In this section I look among 11 crystals that contain phosphorus for one whose band gap is 1.054 eV, to within 0.060 eV. Each candidate was calculated in turn with LDA, using ABINIT. The crystal structures used here had previously been relaxed with r2SCAN.

The candidates and their known mean atomic masses are as follows.

```
candidate,structure,mean atomic mass (u)
Al3SbAsP,Cm,51.43
RbSn2P3O12,R-3,33.77
AlGa2SbP2,P3m1,58.36
YP,CsCl type,59.94
In3SbAsP,Cm,95.35
B2SbP,R3m,43.59
Al3GaInP5,R3m,42.04
CdSiAsP,I2_12_12_1,61.60
KSnP,P6_3mc,62.93
InP,zinc blende,72.90
ScAl2GaP4,Pm,36.57
```

In earlier results for crystals that contain phosphorus, the mean atomic mass and the band gap have mostly moved in opposite directions, a higher mean atomic mass going with a smaller band gap. I follow this trend in picking the next candidate.

The first candidate is YP, with a band gap of 0.000 eV. This is too low, so I turned to a crystal with a lower mean atomic mass: Al3GaInP5, whose mean atomic mass is 42.04 u. It gives 1.053 eV. That matches the target of 1.054 eV, and the search among the crystals is complete.